The question is: what pressure brings the volume per atom of Cr2O3 (R-3c) to 9.65 Å³, to within 0.02 Å³? The calculations use PBE in GPAW. Only the following settings can be used in a run: 0, 2.5, 5, 7.5 and 10 GPa.

Starting at 5 GPa, the calculation gives 9.53 Å³. At this point the result is too low. It is known that pressure lowers the volume per atom. Applying this, the next setting is 0 GPa, and the run gives 9.75 Å³.

The linear estimate from the last two runs is about 2.3 GPa. At 2.5 GPa, the nearest available setting, the result is 9.64 Å³. This is within the tolerance, so the search ends.